Search over biaxial strain in the (0001) plane for the density of TiO (P-62m)

The biaxial strain in the (0001) plane giving TiO (P-62m) a density of 5.067 g/cm³ (within 0.010 g/cm³) is sought. Each run uses r2SCAN in the unnamed code. Runs are available only at -1.5, -0.75, 0, +0.75 and +1.5 %.

At 0 %: 5.170 g/cm³. +1.5 % was chosen next because stretching a crystal usually lowers its density and the value so far is too high. It gives 5.066 g/cm³. This is within the tolerance around the target of 5.067 g/cm³, so the search ends here after two runs.